## Search among crystals that contain oxygen for a given minimum direct gap

10 crystals that contain oxygen. Looking for a minimum direct gap of 5.1 eV (within 0.1 eV). One calculation per candidate, PBE0+D3(BJ)-ATM in the unnamed code. Structures were relaxed beforehand with a different method, r2SCAN. Known mean atomic mass for each candidate:

```
candidate	mean atomic mass (u)
Zr4TiO10 (Immm)	38
Ba2NbInO6 (P4/mmm)	58
TiO2 (P4_2/mnm)	27
SnSiO4 (P6_3mc)	35
ZnGaIn3CdO8 (R3m)	51
LaYAl2O6 (R32)	38
Mg4HfSiO8 (F-43m)	31
Sc3ZnGaCdO8 (R3m)	36
Sc2TaVO8 (I-4)	37
SiGeO4 (P6_3mc)	27
```

For crystals that contain oxygen, a higher mean atomic mass mostly goes with a smaller minimum direct gap. That is from earlier results. We use it to pick the next candidate.

Started with SnSiO4. Got 5.7 eV. Too high. Next comes Zr4TiO10, whose mean atomic mass is higher at 38 u. Its result is 4.2 eV. Linear estimate: mean atomic mass near 36 u. Nearest remaining candidate is Sc3ZnGaCdO8, at 36 u. Got 5.1 eV. So this crystal meets the target of 5.1 eV. Search finished after three runs.